Take 11 crystals that contain tin. We're looking for a volume per atom of 26.357 Å³, to within 0.500 Å³. We compute one candidate at a time, with r2SCAN in VASP.

The table lists the mean atomic mass for each candidate. We have those numbers already.

```
candidate      structure  mean atomic mass (u)
GeSn                 R3m                    96
Rb2SnF6            Fm-3m                    45
Si5GeSn2           P-42m                    56
Sn2SeS3             R-3m                    69
Sc2Ag2Sn          P4/mbm                    85
InAg2Sn           P4/mmm                   112
LiMgPdSn           F-43m                    64
SnClF             P4/nmm                    58
Si4Ge4SnPb3           Cm                    95
HfSiGeSnO8          Cmmm                    44
Ba4ZrTiSn2O12     I4/mmm                    56
```

In crystals that contain tin, earlier results link the two. A higher mean atomic mass mostly means a larger volume per atom. We let that steer the choice.

The first run is Si5GeSn2, and it gives 23.765 Å³. That's below the target. We go for a higher mean atomic mass: Sn2SeS3, with 69 u. Result: 24.533 Å³. Draw a straight line through the last two results. Target at a mean atomic mass of about 100 u. So we take GeSn, whose mean atomic mass is 96 u. That gives 28.968 Å³. Linear estimate: a mean atomic mass of about 80 u. Closest remaining: Sc2Ag2Sn, at 85 u. Value: 20.637 Å³. The straight line through the last two results hits the target near 93 u in mean atomic mass. Of the crystals left, Si4Ge4SnPb3 is nearest, with 95 u. It comes out at 26.689 Å³. That matches 26.357 Å³. This is the one. It took five runs.